## Selecting from crystals that contain lithium by band gap

Among 11 crystals that contain lithium, the aim is a band gap of 4.688 eV within 0.200 eV. Candidates are calculated one after another with PBE in CP2K 2026.2.

Known values of mean atomic mass for all candidates:

| candidate | structure | mean atomic mass (u) |
|---|---|---|
| Li2CO3 | C2/m | 12.3 |
| SrCaLi8B4O12 | P2/m | 16.1 |
| LiCr4AlS8 | F-43m | 35.6 |
| Li3As | P6/mmm | 23.9 |
| Li2F | CdI2 type | 11.0 |
| NaLiCl2O8 | Amm2 | 19.1 |
| KLiMoN2 | P-4m2 | 34.0 |
| KLiNb2O6 | R32 | 32.8 |
| Li5TaSe5 | C2/m | 55.5 |
| LiPbP | P4_2/mmc | 81.7 |
| NaLiTe2 | P6_3/mmc | 71.3 |

Among crystals that contain lithium, a higher mean atomic mass has mostly gone with a smaller band gap in earlier results, and the search uses this as a guide. First comes NaLiTe2, whose band gap comes out as 0.000 eV. Since the result is too low, the next candidate has a lower mean atomic mass. SrCaLi8B4O12, with 16.1 u, gives 4.589 eV. The target of 4.688 eV is met within the tolerance by this crystal, and no further candidates are needed.